# Finding the strain along [110] under uniaxial stress at which BP (zinc blende) reaches a given minimum direct gap

At which strain along [110] under uniaxial stress does the minimum direct gap of BP (zinc blende) reach 3.6 eV, within 0.1 eV? r2SCAN calculations in GPAW answer this. Calculations are available only at the following settings: -3, -2, -1 and 0 %.

A first run is made at -3 %. It gives 3.1 eV. Because the first setting lay at the limit of the range and the value came out too low, only one side is left to search. The run at -1 % gives 3.4 eV.

A straight line through the two latest runs gives about +0.3 %. Rounded to the nearest setting, 0 %, the run yields 3.6 eV. The value falls inside the tolerance around the target, 3.6 eV, and the search ends.